## On the pressure required for a given lattice parameter a of FeWSeS3 (P3m1)

For FeWSeS3 (P3m1), the pressure is sought at which the lattice parameter a comes to 3.2186 Å, within 0.0007 Å. Each run is a calculation with rev-vdW-DF2 in VASP 6.6.1. The set of settings at which calculations were possible is limited to 0, 0.5, 1 and 1.5 GPa.

The search begins at 0 GPa, where the value obtained is 3.2235 Å. At this stage the result is too high. It is known that pressure usually shortens the lattice parameters, and the search therefore moves to 1 GPa. This setting gives 3.2145 Å.

A straight line through the last two results reaches the target at about 0.54 GPa. The nearest available setting is 0.5 GPa, which gives 3.2189 Å. The result is therefore within the tolerance, and the search concludes.